# Dependence of the surface energy of ScAuSn (half-Heusler) on the thickness of a film with (110) faces

A search was made for the thickness of a film with (110) faces at which the surface energy of ScAuSn (half-Heusler) equals 1.115 J/m² to within 0.007 J/m², using PBE as implemented in GPAW. Calculations are available only at 4.6, 6.9, 9.2 and 11.5 Å, so the search is confined to these settings.

The value obtained at 6.9 Å, the starting point, is 1.240 J/m².

The result lies above the target. To find out which way to go, a further run at 4.6 Å was performed, which gives 1.110 J/m².

This is close enough to the target of 1.115 J/m², and the search ended after two runs.